**Which of the crystals of space group Pm-3m that contain oxygen has the wanted Debye temperature**

Out of 8 crystals of space group Pm-3m that contain oxygen, we want one whose Debye temperature comes to 248.74 K, with a tolerance of 10.00 K. The Debye temperature is computed with PBEsol in CP2K, one candidate after another. The table below lists the mean atomic mass of each candidate, which is already known.

```
candidate  mean atomic mass (u)
Ba3ZnO                    98.67
Ca4SO3                    30.05
Ba3InO                   108.56
Ca4S3O                    34.06
Ba3GaO                    99.54
Sr3ZnO4                   49.03
Ca3ZnO                    40.32
Sr3ZnO                    68.85
```

For crystals of space group Pm-3m that contain oxygen, earlier results suggest that the mean atomic mass and the Debye temperature move in opposite directions: a higher mean atomic mass mostly means a lower Debye temperature. The choice of candidate follows this rule.

For Sr3ZnO4, the first crystal we try, the result is 449.11 K.

The value is above the target, so we go to a higher mean atomic mass. Ba3ZnO, with 98.67 u, gives 187.41 K.

Too low. We pick Sr3ZnO, whose mean atomic mass is lower at 68.85 u, and obtain 242.45 K.

With this result, the crystal we were after has been found.